The task is to find, among 11 films that contain phosphorus, a crystal whose electron affinity is 5.086 eV within 0.050 eV. Calculations with r2SCAN+D4 in the unnamed code treat one candidate after another. Previous calculations supply the following values of mean nearest-neighbour distance:

```
candidate,crystal structure,film,mean nearest-neighbour distance (Å)
BP(110),zinc blende,6.4 Å,1.908
Ba2Sr2P2O(100),I4/mmm,9.6 Å,2.773
Ga2PN(11-20),P3m1,7.0 Å,1.993
AlGaIn2P4(010),Cm,10.1 Å,2.390
Cd2PCl(11-20),R3m,8.6 Å,2.495
In5Sb2P3(11-20),R3m,4.3 Å,2.580
In3P2N(11-20),P3m1,3.9 Å,2.276
GaAlP2(11-20),P3m1,11.7 Å,2.327
Ga5AsP3N(100),Imm2,7.5 Å,2.215
AlP(10-10),wurtzite,13.4 Å,2.326
AlGaAsP(010),Cm,5.9 Å,2.358
```

For films that contain phosphorus, previous calculations show a trend: as the mean nearest-neighbour distance rises, the electron affinity mostly falls. A larger mean nearest-neighbour distance therefore suggests a smaller electron affinity.

Starting with Ga2PN(11-20), we obtain an electron affinity of 4.077 eV. Since the value falls short of the target, BP(110) follows, with a smaller mean nearest-neighbour distance of 1.908 Å. It yields 5.106 eV. The search stops here, since this crystal meets the requirement. It took two runs.